Which of 10 crystals that contain vanadium has a formation energy of -0.3519 eV/atom, to within 0.0300 eV/atom? The formation energy is calculated with PBEsol in GPAW 26.7.0, one candidate at a time.

The table lists the mean atomic mass of each candidate, which is already known.

| candidate | mean atomic mass (u) |
|---|---|
| VPtTe4 (P-3m1) | 126 |
| Zr2VC3 (P-3m1) | 45 |
| VMnB2O6 (R-3) | 22 |
| VCuCl2F (P2/m) | 41 |
| Sc2TaVAl2As2 (Pm) | 66 |
| VCoSi4 (R-3m) | 37 |
| LiVSeS (Cm) | 42 |
| Ti2VC3 (P-3m1) | 30 |
| Ti6VSiC4 (P-6m2) | 35 |
| TiTa2V5C4 (P3m1) | 59 |

In earlier results for crystals that contain vanadium, the formation energy was mostly higher where the mean atomic mass was higher. This rule, limited to crystals that contain vanadium, informs the selection.

Starting with VMnB2O6, the result is -2.1753 eV/atom. Below the target, so the search moves to a higher mean atomic mass. VPtTe4, with 126 u, gives -0.3378 eV/atom. This is the crystal in question, and the search ends.